For TaMo5N6 (C2/m), the pressure is varied until the mean nearest-neighbour distance is 2.1731 Å within 0.0005 Å. All runs use PBE in SIESTA 5.4.2. The available settings are limited to 0, 2, 4 and 6 GPa.

At 4 GPa the result is 2.1695 Å.

So far the result is too low, and because pressure usually brings the atoms closer together, the search moves to 2 GPa: 2.1730 Å.

That is close enough to the target, so the search stops here.